A band gap of 3.1 eV, within 0.1 eV, is wanted from one of 12 crystals that contain gallium. Calculations with PBE in VASP test the candidates one after another. Before these calculations, each structure was relaxed with PBEsol.

As a guide, here is the known mean atomic mass of every candidate.

\begin{tabular}{lrr}
\hline
candidate & structure & mean atomic mass (u) \\
\hline
AlGa3Si4Pb4H4 & P3m1 & 73.83 \\
GaTlTeSe & P4/mbm & 120.17 \\
AlGa3In2N6 & P1 & 45.82 \\
GaInSbP & P3m1 & 84.32 \\
Hf4ZnGa6Ag & C2/m & 108.80 \\
Al2GaInO6 & P-3m1 & 33.45 \\
GaB3SbAs3 & R3m & 56.08 \\
GaInO3 & R-3 & 46.51 \\
Mn2GaCo4Pb & R-3m & 77.82 \\
Ga2CdTe4 & I-4 & 108.89 \\
Ga3As2N & Imm2 & 62.17 \\
Al3GaF12 & Im-3m & 23.67 \\
\hline
\end{tabular}

Earlier results for crystals that contain gallium link the two properties: a higher mean atomic mass usually means a smaller band gap. We use this to choose.

We start with GaInO3, which gives 1.8 eV.

The value is too low. Next comes Al2GaInO6, whose mean atomic mass is lower, at 33.45 u. It gives 2.7 eV.

With a straight line through the last two results, we expect the target near a mean atomic mass of 27.65 u. We take Al3GaF12 (23.67 u) and get 6.2 eV.

After three runs, no crystal reached the target of 3.1 eV. The results and the search rule point to a mean atomic mass between 23.67 u and 33.45 u. None of the untried candidates falls there. The closest was Al2GaInO6, with 2.7 eV.